Screening crystals that contain oxygen for a target volume per atom

I ask which of 10 crystals that contain oxygen has a volume per atom of 14.3 Å³, within 0.3 Å³, and calculate the volume per atom for one candidate at a time with MACE-MPA-0 in MACE 0.3.16.

The mean atomic mass of each candidate is already known and is listed below.

| candidate | structure | mean atomic mass (u) |
|---|---|---|
| Li2MgZrO4 | I-4m2 | 24 |
| SrCaTi2O6 | Pmm2 | 32 |
| HfTiO4 | F-43m | 48 |
| Na2ScPCO7 | P2_1/m | 20 |
| HfTi2WO8 | Imm2 | 49 |
| ZrRuPb2O6 | I4/m | 70 |
| CeO | R3m | 78 |
| MgCdPb2O4 | Pm | 77 |
| Ba2AlRuO6 | Fm-3m | 50 |
| Ca2IrO4 | Cmce | 48 |

In earlier results for crystals that contain oxygen, crystals with a higher mean atomic mass mostly had a larger volume per atom. I rely on this when picking the next candidate.

A first calculation, for MgCdPb2O4, gives a volume per atom of 19.8 Å³. That is too high, so I turn to a crystal with a lower mean atomic mass: Ba2AlRuO6, whose mean atomic mass is 50 u. It gives 12.7 Å³. Since the result lies below the target, I choose a candidate with a higher mean atomic mass. It is ZrRuPb2O6 (70 u), and the result is 13.7 Å³. The search ends without a match. From the results so far and the rule that guided the search, the wanted crystal should have a mean atomic mass between 70 u and 77 u, but none of the untried candidates falls in that range. The closest result was that of ZrRuPb2O6, at 13.7 Å³.